## Surface energy among films with (11-20) faces

We look for a crystal with a surface energy of 0.65 J/m², allowing 0.05 J/m². There are 10 candidates, all films with (11-20) faces. The calculations use r2SCAN in VASP 6.6.1, one candidate at a time. We already have the mean nearest-neighbour distance of each candidate from earlier calculations. They are listed below.

| candidate | crystal structure | film | mean nearest-neighbour distance (Å) |
|---|---|---|---|
| HfMoN2(11-20) | P-6m2 | 3.6 Å | 2.030 |
| SrAlSi(11-20) | P-6m2 | 8.5 Å | 2.731 |
| YAlO3(11-20) | R-3c | 8.0 Å | 1.927 |
| ZrHfSe4(11-20) | R-3m | 4.9 Å | 2.617 |
| PbClF(11-20) | P6_3/mmc | 4.3 Å | 2.448 |
| GaAs(11-20) | wurtzite | 4.1 Å | 2.388 |
| ZnSiN2(11-20) | P3m1 | 9.1 Å | 1.758 |
| LaSeF(11-20) | P6_3/mmc | 8.4 Å | 2.573 |
| CuRhO2(11-20) | R-3m | 7.7 Å | 1.872 |
| GaAlAs2(11-20) | R3m | 4.0 Å | 2.386 |

We choose by mean nearest-neighbour distance. For films with (11-20) faces, a larger mean nearest-neighbour distance has mostly gone with a lower surface energy. Start with YAlO3(11-20). The result is 1.52 J/m². Too high. Next is PbClF(11-20), whose mean nearest-neighbour distance is larger (2.448 Å). The result is 0.25 J/m². The last two results give a straight line. The target lies at a mean nearest-neighbour distance of about 2.284 Å. Of the candidates left, GaAlAs2(11-20) is closest (2.386 Å). It gives 0.63 J/m². This crystal matches the target. The search ends.